Adjusting the pressure to set the density of Zr5CuPb3 (P6_3/mcm)

For Zr5CuPb3 (P6_3/mcm), we search for the pressure that brings the density to 9.571 g/cm³ within 0.009 g/cm³. Each run is a PBE calculation in the unnamed plane-wave code. For this question the available settings are 0, 0.5, 1 and 2 GPa. Intermediate values cannot be run.

A first run at 0 GPa yields 9.524 g/cm³. The result so far is too low, and pressure raises the density. On that basis the search continues with 1 GPa, which returns 9.616 g/cm³. The last two points, joined by a straight line, suggest about 0.51 GPa. We take the nearest available setting, 0.5 GPa, which gives 9.570 g/cm³. Since this is within the tolerance, we stop here.